At which share of Ca replaced by Pb does CaTe (rock salt) reach a band gap of 1.23 eV, within 0.04 eV? This is determined by calculations with PBEsol in VASP 6.6.1. The data set contains runs at 0, 25, 50, 75 and 100 % and at no other settings.

Run 1: 0 %, result 1.35 eV.

25 % is run second. The first run used an extreme setting and gave too high a value, which leaves only settings on one side. The value for 25 % is 1.21 eV. This is within the tolerance, and the search ends.